To find which of 12 crystals of two elements has a density of 6.454 g/cm³ within 0.500 g/cm³, I calculated the candidates one by one using UPET at the PET-MAD-S 1.6 level. The following table gives the known mean atomic mass for every candidate.

| candidate | structure | mean atomic mass (u) |
|---|---|---|
| Si3P4 | P31c | 29.7 |
| GaRu | CsCl type | 85.4 |
| MgS | zinc blende | 28.2 |
| HgS2 | Pa-3 | 88.2 |
| BP | NiAs type | 20.9 |
| TaN | rock salt | 97.5 |
| TiPd | R-3m | 77.1 |
| AgAu2 | P-3m1 | 167.3 |
| SiO2 | P4_2/mnm | 20.0 |
| CdF2 | rutile | 50.1 |
| V3Bi2 | R-3m | 114.2 |
| ZnGa | Fmm2 | 67.6 |

The choice was guided by earlier results for crystals of two elements, in which a higher mean atomic mass mostly came with a higher density. I began with V3Bi2, which gave 9.774 g/cm³. The value was too high. GaRu has a lower mean atomic mass (85.4 u) and gave 10.523 g/cm³. With GaRu, the value moved away from the target instead of toward it, so the mean atomic mass cannot be the only factor. To bring the value down, I chose CdF2, whose mean atomic mass is lower at 50.1 u. Its result was 5.467 g/cm³. From the last two results, a linear estimate pointed to a mean atomic mass of about 57.0 u. Among the remaining candidates, ZnGa was closest, with 67.6 u, and its result was 6.475 g/cm³. With this result inside the tolerance, this crystal is the one sought, found after four runs.